At which biaxial strain in the (001) plane does the static permittivity of MgO (rock salt) reach 10.5? A deviation of 0.1 is allowed. The runs use PBEsol in VASP 6.6.1. The settings at which a calculation may be performed are restricted to 0, +1, +2 and +3 %.

The search begins at 0 %. There the value is 10.0. The first run used a setting at one end of the range. Its result was too low. Only settings on one side remain. The next run uses +1 %. It gives 10.5. The target is met within the tolerance. That ends the search after two runs.